### Al4Sb3As (Cmmm): setting the density by pressure

Goal of this search: a density of 5.49 g/cm³ for Al4Sb3As (Cmmm), with a tolerance of 0.02 g/cm³. The setting varied is pressure. Calculations use PET-OMat-S in UPET 0.3.1. The choice of settings is fixed. Calculations can be done at 0, 2, 4 and 6 GPa, and at no other values.

The search begins at 0 GPa, with a result of 5.31 g/cm³.

Here the result is too low. It is known that pressure raises the density. Following this, we try 4 GPa. It yields 5.64 g/cm³.

The linear estimate from the last two runs is 2.2 GPa. Nearest to that is 2 GPa, which gives 5.50 g/cm³.

The result matches 5.49 g/cm³ within the tolerance. We stop here.